Finding the biaxial strain in the (0001) plane that gives ZnSnO3 (R-3) a chosen minimum direct gap

Calculations with PBEsol in Quantum ESPRESSO are used to find the biaxial strain in the (0001) plane at which the minimum direct gap of ZnSnO3 (R-3) comes to 1.424 eV, within 0.006 eV. Only the settings 0, +0.5, +1 and +1.5 % are available for runs.

The result of the first run, at 0 %, is 1.501 eV. The first run used a setting at one end of the available range, and its result was too high. Only settings on one side of it remain, so the next run uses +1 %, which gives 1.422 eV. Since this falls within the tolerance, the search is complete after two runs. By interpolation between the runs, the setting for exactly 1.424 eV is about +0.975 %.